From 10 crystals that contain aluminium, find one with a band gap of 2.81 eV, to within 0.20 eV. Candidates are calculated singly with r2SCAN in VASP 6.6.1. The crystal structures were relaxed beforehand with another method, PBE. Already available for every candidate is its mean atomic mass:

| candidate | mean atomic mass (u) |
|---|---|
| AlN (zinc blende) | 20.49 |
| Al3Ni3CuPt (P4mm) | 64.46 |
| AlInAsN (P3m1) | 57.68 |
| La3Al (P6_3/mmc) | 110.93 |
| LaAl2BiO6 (R32) | 49.78 |
| Y3Sc2AlN6 (P3m1) | 38.97 |
| MnAl2Ag (P4/mmm) | 54.19 |
| ScAlCu2O4 (C2/m) | 32.88 |
| LaAlO3 (R-3c) | 42.78 |
| LaYAl2Si2 (Imm2) | 56.32 |

Since earlier results for crystals that contain aluminium mostly pair a higher mean atomic mass with a smaller band gap, this trend directs the search.

1. First comes Y3Sc2AlN6. Its band gap is 0.56 eV.
2. That is too low, so a crystal with a lower mean atomic mass comes next: AlN, with a mean atomic mass of 20.49 u. It gives 3.91 eV.
3. The straight line through the last two points meets the target at a mean atomic mass near 26.56 u. The candidate closest to this is ScAlCu2O4 (32.88 u): 2.20 eV.

Answer: none of the remaining candidates. To reach the target of 2.81 eV, the wanted crystal would need a mean atomic mass from 20.49 u to 32.88 u, judging by the results so far and the rule used in the search. No untried candidate lies in that range. The nearest result came from ScAlCu2O4, at 2.20 eV.